This search looks for the pressure that gives CoSi2 (fluorite) a maximum zone-centre phonon frequency without LO shift of 366 cm⁻¹ ± 2 cm⁻¹. The runs are made with PW91 in VASP. Runs are possible only at 0, 3, 6 and 12 GPa.

The search starts at 0 GPa. The result is 327 cm⁻¹. The first run used a setting at one end of the range. Its value was too low. Only settings on one side remain. The next run uses 3 GPa. It gives 338 cm⁻¹.

A straight line through the last two runs reaches the target near 10.6 GPa. The nearest available setting is 12 GPa, which gives 367 cm⁻¹. This is within the tolerance of the target. The search ends with three runs in total.

Each run above appears in the table below. The rows follow the order of the runs.

\begin{tabular}{lr}
\hline
pressure (GPa) & max. phonon at Γ, no LO shift (cm⁻¹) \\
\hline
0 & 327 \\
3 & 338 \\
12 & 367 \\
\hline
\end{tabular}